This search runs through 15 films that contain indium, one PBE calculation in CP2K at a time, until an electron affinity of 4.423 eV, within 0.040 eV, turns up. Earlier calculations already give the mean nearest-neighbour distance of each candidate, listed below.

```
candidate            crystal structure                     film  mean nearest-neighbour distance (Å)
InBP2(11-20)                       R3m                    7.3 Å                                2.097
InCuSe2(110)                     I-42d                    6.2 Å                                2.452
In3SbAsP(010)                     Imm2                    8.9 Å                                2.660
GaIn2As2P(11-20)                  P3m1                    4.2 Å                                2.487
ScInN2(11-20)                     R-3m                    6.6 Å                                2.133
AlInTeC(11-20)                     R3m                    3.6 Å                                2.194
AgInTe2(110)                     I-42d                    4.6 Å                                2.764
YScIn2N4(010)                        –    9 Å, Y at the surface                                2.257
Al2Ga5In3N10(11-20)                  –   8 Å, Al at the surface                                1.927
In2PN(11-20)                      P3m1                    7.8 Å                                2.243
GaInAsP(11-20)                     R3m                    4.1 Å                                2.424
ScAlIn2N4(010)                       –   9 Å, Al at the surface                                2.183
GaInSbP(11-20)                     R3m                    4.3 Å                                2.487
InN(110)                             –  11 Å, In at the surface                                2.146
InSb(110)                            –   9 Å, Sb at the surface                                2.865
```

For films that contain indium, earlier results link the two properties in opposite directions: where the mean nearest-neighbour distance is larger, the electron affinity is mostly smaller. That pattern steers the search.

The search starts with AgInTe2(110). Its electron affinity is 3.907 eV. The result falls short. The next candidate, GaIn2As2P(11-20), has a smaller mean nearest-neighbour distance of 2.487 Å and yields 3.687 eV. GaIn2As2P(11-20) goes the wrong way, which shows that the mean nearest-neighbour distance alone does not decide the outcome. We carry on. To raise the value, we try ScAlIn2N4(010), with a mean nearest-neighbour distance of 2.183 Å, which is smaller. It returns 4.005 eV. Since the value lies below the target, we choose InBP2(11-20) for its smaller mean nearest-neighbour distance, 2.097 Å. Its result is 4.418 eV. With that, the search finds its crystal and ends.